The question here is at which number of layers the minimum direct gap of CdCl2 (R-3m) reaches 3.61 eV, within 0.02 eV. Calculations with PBE+D3(BJ) in Quantum ESPRESSO answer it. One thing to be aware of is that the setting cannot be varied freely. Runs are possible at 1, 2, 3 and 5 layers and at no other values.

The first run, at 3 layers, gives 3.67 eV. This is above the target. With only one point it is not clear in which direction to move, so I tried 5 layers next, which gives 3.60 eV. This is close enough to the target of 3.61 eV, and the search ends after two runs.